The task was to find, among 10 crystals of space group P1, one whose effective hole mass was 0.894 mₑ within 0.030 mₑ. Candidates were calculated one at a time with PBEsol in VASP 6.6.1.

From earlier calculations, the candidates had the following values of band gap:

\begin{tabular}{lr}
\hline
candidate & band gap (eV) \\
\hline
Na6AsPSe4S4 & 0.979 \\
Al3GaTeSeS2 & 1.534 \\
Al3In2BN6 & 2.261 \\
Al3GaIn4As4P4 & 0.926 \\
MgZnCd2Te2Se2 & 1.035 \\
Ga4TeSe2S3 & 0.939 \\
Nb2SbAsO8 & 1.771 \\
AlGa3TeSeS2 & 1.299 \\
AlGaIn2Te6 & 0.593 \\
Al2Ga4As5P & 1.027 \\
\hline
\end{tabular}

Earlier results for crystals of space group P1 showed that those with a larger band gap mostly had a larger effective hole mass, and this guided the choice.

1. The effective hole mass of Ga4TeSe2S3, the first candidate, was 0.359 mₑ.
2. Too low: the next choice was Al3GaTeSeS2, whose band gap was larger at 1.534 eV. The result was 0.882 mₑ.

With this result the crystal was identified, and the search was complete.